Runs with PBEsol in VASP are used to find the biaxial strain in the (010) plane at which WSb2O6 (Aea2) reaches a minimum direct gap of 1.01 eV. A deviation of up to 0.03 eV is accepted. Calculations can be done for -2, -1, 0, +1 and +2 % and for no other setting.

The search begins with a run at +1 %, which gives 1.30 eV. This lies above the target. A second run at -1 % should show which way to go. It yields 1.02 eV. The tolerance is met, so the search ends. It took two runs in total.